# A search among crystals that contain gallium for a specified minimum direct gap

The aim is to find, among 9 crystals that contain gallium, a crystal whose minimum direct gap is 1.794 eV to within 0.090 eV. Candidates are calculated one after another using PBE in CP2K. The crystal structures had been relaxed beforehand with PBEsol.

Known values of mean atomic mass for the candidates are listed in the following table.

```
candidate           mean atomic mass (u)
GaIn3N4 (C2/m)                     58.78
BaZrGa2O6 (R32)                    46.40
GaInTe5 (I-4)                     117.51
AlGaO3 (R-3c)                      28.94
Y2Al5GaN8 (P4/mmm)                 30.91
Ga3InO6 (R3)                       42.00
BaGa2As2 (P2_1/c)                  85.32
Al3GaO6 (Cm)                       24.67
MgScGaO4 (R3m)                     29.00
```

In earlier results for crystals that contain gallium, the mean atomic mass and the minimum direct gap mostly move in opposite directions, so that a higher mean atomic mass tends to accompany a smaller minimum direct gap. This informs the choice of candidate.

Calculation begins with BaGa2As2, which gives 1.311 eV. The value lies below the target. Moving to a lower mean atomic mass, the next choice is GaIn3N4 (mean atomic mass: 58.78 u), with the result 0.977 eV. The value for GaIn3N4 runs counter to the rule of thumb, moving away from the target. Mean atomic mass is therefore not the sole guide, and further candidates are considered. Being too low, the last result points to a lower mean atomic mass. Y2Al5GaN8, with 30.91 u, is calculated next and gives 1.833 eV. With this result inside the tolerance, the crystal is identified and the search stops.